This search asks which pressure gives Si5Ge (Imm2) a lattice parameter b of 11.37 Å, to within 0.02 Å. Each step is a PET-OMat-S calculation in UPET 0.3.1. Each candidate setting must come from this list: 0, 2, 4, 6 and 8 GPa.

Starting at 0 GPa, we get 11.68 Å. So far the result is too high, and physics points the way: pressure usually shortens the lattice parameters. The search therefore tries 4 GPa and obtains 11.51 Å.

A linear estimate places the target around 7.3 GPa. We take the nearest setting, 8 GPa, and obtain 11.37 Å. The value falls inside the tolerance around the target, which ends the search after three runs.